**Finding the right pressure for the lattice parameter a of CdGeAsN (P3m1)**

Which pressure puts the lattice parameter a of CdGeAsN (P3m1) at 3.7245 Å, allowing 0.0020 Å either way? Runs with PBEsol in VASP provide the answer. The calculations could be run only at 0, 1, 2 and 3 GPa.

The first run, at 0 GPa, gives 3.7563 Å. The result is too high. Basic physics says that pressure usually shortens the lattice parameters. This makes 1 GPa the sensible next setting. It returns 3.7402 Å.

By a linear estimate, the target lies near 2.0 GPa. The next run uses the closest setting, 2 GPa. It returns 3.7252 Å. The value falls within the tolerance. With three runs, the search is complete.